# Progress report: searching crystals of four elements for a given longitudinal speed of sound

Among 10 crystals of four elements, I am looking for one with a longitudinal speed of sound of 7.0 km/s, within 0.1 km/s. I calculate the longitudinal speed of sound one candidate at a time with PBEsol in VASP.

Earlier calculations already provide the volume per atom of each candidate. I list these values here.

```
candidate,volume per atom (Å³)
ZnBeCdTe3 (P3m1),27.94
K2GaAgF6 (Fm-3m),15.40
Ba3In2Cl2O5 (I4/mmm),18.73
Ba2Mg4SbAs3 (Cm),27.71
LuYPt2Sb2 (P-4m2),22.79
GaBiTeO6 (P312),12.88
Rb4PdPtC4 (C2/m),25.76
YScInN3 (P2/m),12.71
Mg4TiSnO8 (F-43m),10.90
SiGe3N4O2 (P1),13.35
```

I used a trend from earlier results for crystals of four elements. Those with a larger volume per atom mostly have a lower longitudinal speed of sound.

First I calculated Mg4TiSnO8, and the longitudinal speed of sound is 7.8 km/s.

Since the result is too high, I moved to K2GaAgF6, whose volume per atom is larger at 15.40 Å³. The result is 4.3 km/s.

Drawing a straight line through the two latest results suggests a volume per atom of roughly 11.93 Å³. The closest remaining crystal is YScInN3, at 12.71 Å³, which yields 7.2 km/s.

A straight line through the last two results puts the target at a volume per atom of about 12.90 Å³. Of the remaining candidates, GaBiTeO6 comes nearest (12.88 Å³), and it gives 5.7 km/s.

After four runs, I have not found the crystal I was looking for. From the results so far and the rule behind the search, it should have a volume per atom between 12.71 Å³ and 12.88 Å³, but none of the candidates I have not yet tried falls in that range. The closest result was that of YScInN3, at 7.2 km/s.